Finding the biaxial strain in the (010) plane at which SiCO4 (P2_1) reaches a wanted volume per atom

We look for the biaxial strain in the (010) plane at which SiCO4 (P2_1) has a volume per atom of 11.147 Å³ (to within 0.020 Å³), using PBEsol in ABINIT. Runs can be performed at 0, +0.8, +1.6 and +2.4 %, but not at any intermediate setting.

A first run at 0 % gives 10.668 Å³. Given that stretching a crystal usually gives it more volume, we step from a result that is too low to +1.6 %. There we find 10.984 Å³. By a linear estimate the target lies near +2.43 %. The nearest setting we can use is +2.4 %, which gives 11.146 Å³. The result falls within the tolerance, and no further runs are needed.